# Finding the biaxial strain in the (001) plane that gives Sr2ZnN2 (I4/mmm) the wanted maximum zone-centre phonon frequency without LO shift

The question addressed here is at which biaxial strain in the (001) plane the maximum zone-centre phonon frequency without LO shift of Sr2ZnN2 (I4/mmm) reaches 665.6 cm⁻¹, within 0.6 cm⁻¹, and calculations with VASP at the PBEsol level are used to answer it. Only the settings -1, 0, +1 and +2 % are accessible to the calculations, which restricts the comparison to these points.

The first run, at 0 %, gives 661.2 cm⁻¹.

Being too low, the value calls for a second run to find the direction, and at +1 % this yields 665.3 cm⁻¹. The result is therefore close enough to the target, and the search concluded after two runs.